The pressure at which Mg2SiGeN4 (I-4) reaches a target volume per atom

At which pressure does the volume per atom of Mg2SiGeN4 (I-4) come to 10.59 Å³, within 0.03 Å³? We determine this with PBEsol in VASP. Calculations are possible at 0, 2.5, 5 and 10 GPa and at no intermediate or further settings.

The first run, at 0 GPa, gives 11.17 Å³.

The value so far is too high. Since pressure lowers the volume per atom, the next run moves to 2.5 GPa, which gives 11.00 Å³.

The last two runs, joined by a straight line, point to about 8.5 GPa. At 10 GPa, the nearest available setting, the result is 10.57 Å³.

The value falls within the tolerance, and the search concludes here.